For 9 crystals of space group P4mm that contain gold, the aim was to find one with a formation energy of −0.19 eV/atom, within 0.02 eV/atom. The formation energy was obtained one candidate at a time, with PET-OMat-S in UPET 0.3.1.

Earlier calculations have already provided the volume per atom of every candidate. These values are listed here:

```
candidate   volume per atom (Å³)
BaHfAl4Au4                  20.6
ZrInFeAu                    18.7
ZrInNiAu                    18.7
Ni3Au5                      15.2
GaCoAgAu                    15.2
BaTiAl4Au4                  20.7
BaZrAl4Au4                  20.8
ZrMnInAu                    19.3
Co3Au5                      15.4
```

Among crystals of space group P4mm that contain gold, earlier results indicate that the formation energy is mostly lower where the volume per atom is larger. This served as a guide in the search.

A value of 0.13 eV/atom was obtained for Co3Au5, the first candidate. Too high a result was obtained, and the next candidate, ZrInFeAu, was picked for its larger volume per atom of 18.7 Å³. Its result is −0.21 eV/atom. With this value the target of −0.19 eV/atom is reached within the tolerance, and this crystal was taken as the answer after two runs.